## Adjusting the share of S replaced by Te to set the lattice parameter b of WMoS4 (single layer)

To find the share of S replaced by Te for which the lattice parameter b of WMoS4 (single layer) equals 5.6377 Å within 0.0400 Å, we run a series of Stillinger-Weber calculations in LAMMPS. We can run calculations at 0, 25, 50, 75 and 100 %, and at no other settings.

At 75 %, the starting point, the result is 6.0029 Å. The result lies above the target. To learn which way to go, we add a run at 25 %, which gives 5.6103 Å. This is close enough to the target of 5.6377 Å, within the tolerance, and the search ends after two runs.